We look among 14 crystals that contain iron for a mean nearest-neighbour distance of 2.17 Å within 0.02 Å, calculating one candidate after another with PBEsol in VASP. Candidates with their known mean atomic mass:

```
candidate            mean atomic mass (u)
SmIn2FeNi (I-4m2)                    98.9
FePdPt2 (P4/mmm)                    138.1
La4MnFe3Si4 (P-4m2)                  74.2
Fe2Sb2PS (Pm)                        69.7
MnFe2Co3Ni6 (Pmm2)                   58.0
Fe3Sn (Fm-3m)                        71.6
Fe2Pt (CdI2 type)                   102.3
FeP4 (C2/c)                          35.9
Li2FeP2S6 (P312)                     29.5
FeW3 (Fm-3m)                        151.8
NbMnFe4 (P6_3mc)                     61.9
FeCo2Pd3 (Pmm2)                      82.2
Fe3Co3Pt2 (Pmmm)                     91.8
NaMnFeAs2 (Cmme)                     56.7
```

For crystals that contain iron, earlier results link a higher mean atomic mass mostly to a larger mean nearest-neighbour distance. The next candidate is picked accordingly. For NbMnFe4, tried first, the mean nearest-neighbour distance comes out at 2.42 Å. Too high. Next is Li2FeP2S6, whose mean atomic mass is lower (29.5 u). Result: 2.18 Å. The result meets 2.17 Å within the tolerance, and this crystal is the one looked for.